Here we search among 9 crystals that contain phosphorus for one with a lattice thermal conductivity at 300 K of 28 W/(m K), within 2 W/(m K). Each candidate is calculated in turn with PET-OMat-S in UPET.

The table below gives the Debye temperature for each candidate, as obtained in earlier calculations.

| candidate | elastic Debye temperature (K) |
|---|---|
| Al3Sb2P (Imm2) | 332 |
| Ga5SbAs3P (R3m) | 311 |
| CsMg4P3 (P4/mmm) | 298 |
| Al2GaAsP2 (Cm) | 432 |
| Al3As2P (I-4m2) | 423 |
| In3AsP2 (P-4m2) | 270 |
| AlIn5As3P3 (P3m1) | 278 |
| Al2AsP (P-4m2) | 444 |
| In6Sb5P (Pmm2) | 197 |

For crystals that contain phosphorus, earlier results suggest that the lattice thermal conductivity at 300 K is mostly higher where the Debye temperature is higher. We let this guide the search.

CsMg4P3 goes first, with a lattice thermal conductivity at 300 K of 3 W/(m K). Since this falls short, the next candidate should have a higher Debye temperature. We take Al3As2P, with 423 K, and get 45 W/(m K). To bring the result down, we choose Al3Sb2P, whose Debye temperature is lower at 332 K. The calculation gives 29 W/(m K). So this is the crystal in question, and no further candidates need to be checked.